This part searches for a value of the biaxial strain in the (001) plane that brings the mean nearest-neighbour distance of W3MoTe2Se6 (Pm) to 2.5600 Å. Results within 0.0006 Å count as a match. The method is PBE+D3(BJ), and the program is VASP. The set of possible settings is -2.4, -1.6, -0.8 and 0 %, and no others can be run.

The first run, at -1.6 %, gives 2.5558 Å. So far the result is too low. Since stretching a crystal usually moves its atoms apart, the next setting should be 0 %. The run with 0 % gives 2.5647 Å.

A linear estimate from the last two runs puts the target near -0.84 %. The closest setting I can use is -0.8 %. The result there is 2.5601 Å. This result is within the tolerance of the target. The search ends here.

Here are all the runs in the order they were carried out.

```
strain (%)  mean nearest-neighbour distance (Å)
-1.6                                     2.5558
0                                        2.5647
-0.8                                     2.5601
```